Goal: among 11 crystals that contain carbon, find one whose minimum direct gap is 5.274 eV, allowing 0.200 eV either way. We run r2SCAN+rVV10 in VASP 6.6.1 for one candidate at a time. All geometries were relaxed with PBEsol beforehand.

Known mean atomic mass of the candidates:

```
candidate	mean atomic mass (u)
SnC3O8 (C2)	23.6
CsCSN (Pnma)	47.7
TiSi3C4 (P3m1)	22.5
TiSiC2 (P3m1)	25.0
SiCO4 (P2)	17.3
ZrSi3C4 (R3m)	27.9
Al2CO (P-6m2)	20.5
LuAl3C3 (P6_3/mmc)	41.7
KCNO (Pbcm)	20.3
K2CaC2O6 (R-3m)	21.7
TiSi4C5 (R3m)	22.0
```

Earlier results for crystals that contain carbon show that those with a higher mean atomic mass mostly have a smaller minimum direct gap. We use that to pick the next candidate.

Our first calculation is for TiSi4C5. The result is 1.673 eV. That is too low, so we pick a crystal with a lower mean atomic mass next: SiCO4, whose mean atomic mass is 17.3 u. It gives 7.259 eV. Drawing a straight line through the last two points, the target should be near a mean atomic mass of 19.0 u. We take KCNO (20.3 u), the nearest one left, and get 5.237 eV. This crystal meets the target of 5.274 eV within the tolerance, and the search ends.